Which of 11 crystals that contain cadmium has an effective electron mass of 0.308 mₑ, to within 0.008 mₑ? To answer this, candidates are calculated one after another with PBEsol in VASP 6.6.1.

The minimum direct gap of each candidate is known from earlier calculations and is listed below.

```json
[
  {"candidate": "MgZnCd2Se4 (P222_1)", "minimum direct gap (eV)": 1.11},
  {"candidate": "Cd2PbS3 (I-4m2)", "minimum direct gap (eV)": 1.22},
  {"candidate": "SrCd4S5 (R-3m)", "minimum direct gap (eV)": 0.79},
  {"candidate": "Mg4Cd4Se3S5 (R3m)", "minimum direct gap (eV)": 1.05},
  {"candidate": "CdAl2O4 (R3m)", "minimum direct gap (eV)": 2.54},
  {"candidate": "ZnCdGe2O6 (R3)", "minimum direct gap (eV)": 2.04},
  {"candidate": "BeCd2Se3 (Cc)", "minimum direct gap (eV)": 1.26},
  {"candidate": "Cd3SeS2 (I-4m2)", "minimum direct gap (eV)": 0.77},
  {"candidate": "Mg3Cd2O5 (I-4m2)", "minimum direct gap (eV)": 0.89},
  {"candidate": "ZnCd3Se4 (P3m1)", "minimum direct gap (eV)": 0.55},
  {"candidate": "Mg2ZnCdS4 (R-3m)", "minimum direct gap (eV)": 1.45}
]
```

Among crystals that contain cadmium, a larger minimum direct gap has in earlier results mostly gone with a larger effective electron mass, and the selection is guided accordingly.

For Cd3SeS2, the first candidate, the effective electron mass comes out as 0.086 mₑ.

As the result falls short of the target, the next candidate should have a larger minimum direct gap. ZnCdGe2O6, at 2.04 eV, is chosen and yields 0.207 mₑ.

Since the result is too low, the search moves to a larger minimum direct gap. The candidate CdAl2O4, whose minimum direct gap is 2.54 eV, gives 0.309 mₑ.

This result matches the target within the tolerance, so the crystal is the one being looked for. The search required three runs.